The question here is which of 9 films with (010) faces has a surface energy of 0.43 J/m², within 0.10 J/m², where the surface energy is calculated with PBEsol in VASP one candidate at a time.

We start from the mean nearest-neighbour distance of each candidate, which earlier calculations provide, as shown in the following table.

```
candidate      crystal structure    film  mean nearest-neighbour distance (Å)
Mg2SeS(010)                 Pmmn  10.6 Å                                2.595
GaIn2P3(010)                Imm2  12.1 Å                                2.423
GaAlSb2(010)              Pmc2_1  22.5 Å                                2.644
AlBAsN(010)                   Cm   3.9 Å                                1.669
ZrHfO4(010)               P2_1/m   7.2 Å                                2.006
Ta2NbN3(010)                Imm2   9.0 Å                                2.030
Sb4Te5Se(010)                 Cm   6.3 Å                                2.799
Al3Ni(010)                  Pnma  11.0 Å                                2.398
NbW2Mo2(010)                Fmmm   4.5 Å                                2.559
```

To pick candidates, we rely on what earlier results for films with (010) faces show: those with a larger mean nearest-neighbour distance mostly have a lower surface energy. The first candidate is NbW2Mo2(010), and its surface energy comes out as 3.07 J/m². The target lies below this value. The next crystal should have a larger mean nearest-neighbour distance, and GaAlSb2(010), at 2.644 Å, is chosen. Its result is 0.54 J/m². Because the result is too high, we choose Sb4Te5Se(010) next, whose mean nearest-neighbour distance of 2.799 Å is larger. Its value is 0.42 J/m². This is the crystal we were looking for, so the search ends here, after three runs.